The question here is at which share of O replaced by P the lattice parameter c of AlGaO3 (Cm) reaches 5.697 Å, to within 0.009 Å. We answer it with MACE-MPA-0+D3(BJ) calculations in MACE 0.3.16. The calculations can only be run at the following settings: 0, 5.56, 8.33 and 16.67 %.

To start, we try 8.33 %, which gives 5.675 Å.

The value is below the target. With only one point we cannot yet say in which direction to move, so we try 5.56 % next and get 5.697 Å.

This meets the target: at 5.56 %, the value is 5.697 Å. The search took two runs.